## Finding the share of Bi replaced by Sb that gives Bi2Te3 (R-3m) the wanted lattice parameter c

Calculations with SIESTA at the LDA level are employed to determine the share of Bi replaced by Sb at which the lattice parameter c of Bi2Te3 (R-3m) equals 29.770 Å within 0.020 Å. In practice this question can only be addressed at 0, 12.5, 50, 87.5 and 100 %, since these are the only settings at which runs are possible.

Starting at 50 %, one obtains 29.631 Å. Being too low, the value calls for a second run to find the direction, and at 0 % this yields 29.820 Å. Linear estimation from the two most recent results places the target near 13 %. The closest setting on offer is 12.5 %, where the result is 29.776 Å. As this result falls within the tolerance around the target of 29.770 Å, the search stopped at this point.